The objective is to find, among 10 films that contain nitrogen, a crystal whose density of states near the Fermi level is 0.578 states/eV per atom within 0.010 states/eV per atom. Each candidate is calculated separately with PBEsol in Quantum ESPRESSO 7.5. Values of the mean nearest-neighbour distance from earlier calculations are available for all candidates and are tabulated below.

```
candidate      crystal structure    film  mean nearest-neighbour distance (Å)
Ti4VN5(001)                 Immm  22.2 Å                                 2.06
WMoN(11-20)                  R3m   7.2 Å                                 2.04
Ti4VCN4(001)                Immm  22.3 Å                                 2.06
HfTiN2(11-20)              P-6m2   7.6 Å                                 2.06
Nb2CN(100)                  Imm2   7.6 Å                                 2.09
Hf5NbN6(100)                C2/m  14.2 Å                                 2.18
Nb3VN4(11-20)              P-6m2   5.8 Å                                 2.01
Ti2Mo2CN(100)              I-4m2   6.3 Å                                 2.00
TiNbCN(11-20)               P3m1   4.4 Å                                 2.03
Nb3V2N5(010)                Amm2  14.3 Å                                 2.10
```

Among films that contain nitrogen, a larger mean nearest-neighbour distance has in earlier results mostly gone with a lower density of states near the Fermi level. The choice of candidates is guided accordingly.

For Nb3V2N5(010), the first candidate, the calculated density of states near the Fermi level is 0.376 states/eV per atom. With the result too low, a candidate with a smaller mean nearest-neighbour distance is selected, namely TiNbCN(11-20) at 2.03 Å. It yields 0.782 states/eV per atom. The result lies above the target, so Nb2CN(100) is taken next because of its larger mean nearest-neighbour distance of 2.09 Å. It gives 0.728 states/eV per atom. Outcome: the target of 0.578 states/eV per atom was not reached. Taken together with the guiding rule, the results so far place the wanted mean nearest-neighbour distance between 2.09 Å and 2.10 Å. No candidate not yet tried has a value in that interval, and the search has accordingly been stopped. The closest value obtained was 0.728 states/eV per atom, for Nb2CN(100).